Adjusting the volume per atom of KCl (rock salt) by share of K replaced by Cs

The aim is to find the share of K replaced by Cs at which the volume per atom of KCl (rock salt) reaches 41.90 Å³, within 0.60 Å³. This is determined by calculations with PBE in VASP. Runs can be carried out at 0, 25, 50, 75 and 100 % only.

Starting at 0 %, the value obtained is 32.49 Å³. With the first run placed at the limit of the range and its value below the target, the choice of direction is fixed. The workflow proceeds to 50 %, for which the result is 39.28 Å³. Fitting a straight line to the two most recent runs gives an estimate of about 69 %. The nearest setting that can be used is 75 %, where the result is 41.93 Å³. As this lies within the tolerance, the search terminates here.

For reference, all runs described above are summarised below in chronological order.

```
share replaced (%)  volume per atom (Å³)
0                                  32.49
50                                 39.28
75                                 41.93
```